### A target band gap among crystals that contain fluorine

The task is to pick, from 9 crystals that contain fluorine, one with a band gap of 3.9 eV, allowing 0.2 eV either way. The band gap of each candidate is calculated with SCAN in VASP, one at a time. Before these calculations, the structures had been relaxed with another method, r2SCAN.

To guide the search, we can use the mean atomic mass of each candidate, which is already known and given in the table.

| candidate | mean atomic mass (u) |
|---|---|
| Rb2CoF6 (Fm-3m) | 38 |
| Li2PbF6 (P321) | 37 |
| Cs2PdF6 (Fm-3m) | 54 |
| BeF2 (P6_222) | 16 |
| CaCdBiF (P4/nmm) | 95 |
| BaGaGeF (P4/nmm) | 75 |
| MgIn2N2F2 (F-43m) | 46 |
| Zn2SnF6 (P-62m) | 40 |
| CuSnPF (P4/mmm) | 58 |

To choose among the candidates, we relied on a trend seen in earlier results for crystals that contain fluorine: a higher mean atomic mass mostly goes with a smaller band gap.

Our first choice is MgIn2N2F2, with a calculated band gap of 0.0 eV.

This is too low, so we next take a crystal with a lower mean atomic mass: Li2PbF6, whose mean atomic mass is 37 u. It gives 4.0 eV.

That matches the target of 3.9 eV, and so this crystal is the one sought. The search took two runs in total.